Finding the pressure that gives CrGaFeCu (P4mm) a chosen density

The question is which pressure brings the density of CrGaFeCu (P4mm) to 8.349 g/cm³, within 0.040 g/cm³. Calculations with PBE in VASP answer it. The available settings are 0, 4, 8, 12 and 16 GPa. No others can be run.

At 0 GPa, the first result is 7.624 g/cm³. So far the result is too low. Since pressure raises the density, the next setting is 4 GPa. It gave 7.880 g/cm³. Fitting a straight line to the last two points puts the target at about 11.3 GPa. The run at 12 GPa, the nearest option, gives 8.321 g/cm³. This meets the target of 8.349 g/cm³ within the tolerance. The search stops after three runs.